The task is to find the pressure at which GaN (zinc blende) has a band gap of 1.731 eV, within 0.008 eV, using PBE in Quantum ESPRESSO. Calculations are available only at the following settings: 0, 1.5, 3 and 4.5 GPa.

Starting at 0 GPa, the value comes out as 1.568 eV. Since the first run sat at the edge of the available settings and fell short, the next run uses 1.5 GPa from the remaining side. The result is 1.624 eV. Drawing a straight line through the last two results puts the target near 4.4 GPa. At 4.5 GPa, the nearest setting, the value is 1.730 eV. The value falls inside the tolerance around the target, 1.731 eV, and the search ends.